Screening crystals that contain silver for a required product of resistivity and mean free path

We look among 12 crystals that contain silver for one with a product of resistivity and mean free path of 12.005 ×10⁻¹⁶ Ω m², to within 0.300 ×10⁻¹⁶ Ω m². Each candidate is calculated separately with r2SCAN in the unnamed code.

Previous calculations provide the volume per atom for every candidate:

```
candidate              volume per atom (Å³)
Cu2AgRh (P3m1)                        13.63
TiGa2Ag (I-4m2)                       16.25
TaNbAg2 (P4/mmm)                      17.30
In2Ag2SnSb (P-4m2)                    25.12
InCuAg2 (I-4m2)                       16.89
TiAg (P-3m1)                          17.32
AgRh3 (P4/mmm)                        14.59
InCuAg (half-Heusler)                 19.08
MgAgSn (half-Heusler)                 22.67
CdAg2 (R-3m)                          18.29
MgAg3 (Cu3Au type)                    17.46
AgPt3 (I4/mmm)                        15.64
```

Among crystals that contain silver, a larger volume per atom has mostly gone with a larger product of resistivity and mean free path in earlier results, and this guides which candidate to try next.

First up is TaNbAg2, with a calculated product of resistivity and mean free path of 6.903 ×10⁻¹⁶ Ω m². The result falls short, so we pick MgAgSn, with a larger volume per atom of 22.67 Å³. Its result is 11.949 ×10⁻¹⁶ Ω m². This crystal meets the target of 12.005 ×10⁻¹⁶ Ω m² within the tolerance, so it is the one we were looking for, found after two runs.